To identify, among 8 crystals of four elements, a crystal with a minimum direct gap of 1.4 eV to within 0.2 eV, SCAN0 calculations in VASP 6.6.1 are carried out for one candidate after another. Before these calculations, the structures were relaxed using r2SCAN.

The table below gives the mean atomic mass of each candidate, which is known in advance.

```
candidate   structure  mean atomic mass (u)
CdCu2SnSe4        I-4                    84
Li2GaInS4         I-4                    41
La2CdSiO6         R-3                    51
Cu2HgSnSe4        I-4                    95
K2GaInS4          I-4                    49
NaCu2SbS4       I-42m                    50
La2ZnSiO6         R-3                    47
Na2GaInS4         I-4                    45
```

Which candidate to try is decided with reference to crystals of four elements, for which earlier work shows that a higher mean atomic mass is mostly accompanied by a smaller minimum direct gap. The first candidate is La2ZnSiO6, whose minimum direct gap comes out at 7.0 eV. The value lies above the target, and Cu2HgSnSe4, whose mean atomic mass of 95 u is higher, is tried next. The result is 0.9 eV. This is too low, so a crystal with a lower mean atomic mass is taken next: CdCu2SnSe4, whose mean atomic mass is 84 u. It gives 1.3 eV. This crystal therefore meets the requirement, and the search is complete.